This search identifies, among 13 crystals that contain carbon, a crystal whose density equals 4.3 g/cm³ within 0.3 g/cm³, calculating one candidate at a time (PBE, the unnamed code).

Already known for all candidates is the mean atomic mass, shown below.

```
candidate     structure  mean atomic mass (u)
TiC              P4/mmm                 29.94
SiC            P4_2/ncm                 20.05
ZnC2           I4_1/amd                 29.80
ZnC2             P6/mmm                 29.80
CaCu3C2          I4/mmm                 42.46
Ti2C5            I4/mmm                 22.26
Na2C3              R-3m                 16.40
H3C2               R-3m                  5.41
OsC6              Fm-3m                 37.47
Li3C8            P6/mmm                 10.63
Hf3C         Cu3Au type                136.87
RuC2             I4/mmm                 41.70
Mg2AlCoC6N6       Fm-3m                 18.16
```

For crystals that contain carbon, earlier results link a higher mean atomic mass mostly to a higher density. This guides the selection.

1. Mg2AlCoC6N6 is tried first, with a density of 1.9 g/cm³.
2. The value is too low. CaCu3C2, with a higher mean atomic mass (42.46 u), gives 4.2 g/cm³.

With this result, the crystal matching 4.3 g/cm³ is found.